For ZrO2 (P4_2/nmc), we seek the biaxial strain in the (001) plane at which the minimum direct gap equals 4.18 eV within 0.04 eV, using RPBE calculations in PySCF. Before these calculations, all structures were relaxed with PBE. For reference, the available settings are -3, -1.5, 0, +1.5 and +3 %, and no others.

At −3 %, the first calculation yields 4.31 eV.

A value above the target at the outermost setting leaves settings on one side only. The next, −1.5 %, yields 4.21 eV. With 4.21 eV at −1.5 %, the target is met.